Search for a specified surface energy in films that contain tin

The aim is to find, among 13 films that contain tin, one whose surface energy equals 1.58 J/m² within 0.04 J/m². Candidates are calculated one at a time with LDA, using the unnamed code.

Earlier calculations provide the mean nearest-neighbour distance of each candidate, listed as follows.

```
candidate           crystal structure    film  mean nearest-neighbour distance (Å)
MgSnN2(11-20)                     R3m  10.1 Å                               2.0006
BaGe2Sn(001)                     Cmcm  10.4 Å                               2.8310
Cu2AgSn(010)                   P2_1/m   8.7 Å                               2.5841
Ni3Sn2Sb2(001)                   C2/m  10.1 Å                               2.4975
SiSn2C(11-20)                     R3m   3.8 Å                               2.0419
La3Sn7(100)                      Cmmm   6.8 Å                               3.1515
Si3GeSnC3(11-20)                 P3m1   5.0 Å                               1.9106
SnSiO4(010)                      Cmmm   9.6 Å                               1.8311
GeSn(11-20)                 NiAs type   9.7 Å                               2.7884
MgSnTeS(11-20)                    R3m  10.1 Å                               2.5864
Si3Ge3Sn2C2(11-20)                R3m   7.4 Å                               2.1234
CdSnTe2(11-20)                   R-3m   4.3 Å                               2.7879
NiAuSn8(010)                     C222  22.8 Å                               2.6713
```

Earlier results for films that contain tin show that those with a larger mean nearest-neighbour distance mostly have a lower surface energy. This guides the choice of candidates.

1. We start with NiAuSn8(010), which gives 0.54 J/m².
2. Since the result falls short of the target, the next candidate has a smaller mean nearest-neighbour distance. This is SnSiO4(010) (1.8311 Å), which gives 1.57 J/m².

SnSiO4(010) meets the target with 1.57 J/m², after two runs.